At which shear strain between [0001] and [1-100] does the Fermi velocity of Ti (hcp) reach 3.01 ×10⁵ m/s, within 0.01 ×10⁵ m/s? We answer this with calculations using r2SCAN in the unnamed code. Runs can be done at 0, +1.8, +3.6 and +5.4 %, and at no other setting.

The first run, at 0 %, gives 3.16 ×10⁵ m/s. The result of the first run, made at the edge of the range of settings, was above the target. This leaves settings on one side only. Of these, +1.8 % is run next, with the result 3.11 ×10⁵ m/s.

A linear estimate from the last two runs puts the target near +5.4 %. We use the closest available setting, +5.4 %. It gives 3.01 ×10⁵ m/s. The result meets the target of 3.01 ×10⁵ m/s within the tolerance. The search stops here.

All runs from this section are collected in the following table, in the order they were carried out.

<table>
<tr><th>strain (%)</th><th>mean Fermi velocity (×10⁵ m/s)</th></tr>
<tr><td>0</td><td>3.16</td></tr>
<tr><td>1.8</td><td>3.11</td></tr>
<tr><td>5.4</td><td>3.01</td></tr>
</table>